**A search of crystals that contain manganese by Debye temperature**

The question is which of 11 crystals that contain manganese has a Debye temperature of 680 K, within 9 K. I calculated the Debye temperature for one candidate at a time, with MACE-MPA-0 in MACE.

Here is the mean nearest-neighbour distance of each candidate, taken from earlier calculations.

| candidate | structure | mean nearest-neighbour distance (Å) |
|---|---|---|
| MnRu2Sn | Heusler | 2.7065 |
| MnPd3 | Cu3Au type | 2.7924 |
| SrMnSn2 | I4/mmm | 3.0023 |
| MnPt5 | Cmmm | 2.7498 |
| CaMnPBr | P4/mmm | 2.7013 |
| Li2MnCoP2 | P-4m2 | 2.3631 |
| Nb2MnB2 | P4/mbm | 2.1627 |
| Mn2CdFe4Pb | R-3m | 2.6530 |
| Mn2Ni4PdPt | Pmmm | 2.6206 |
| ScVMnCo | P4mm | 2.5434 |
| NaMnP | P4/nmm | 2.5050 |

I went by a trend seen in earlier results for crystals that contain manganese. Those with a larger mean nearest-neighbour distance mostly have a lower Debye temperature.

The first candidate is Mn2Ni4PdPt. Its Debye temperature comes out as 407 K. That is too low. So the next candidate has a smaller mean nearest-neighbour distance: Nb2MnB2, at 2.1627 Å. It gives 682 K. That matches the target of 680 K. The search ends with this crystal, after two runs.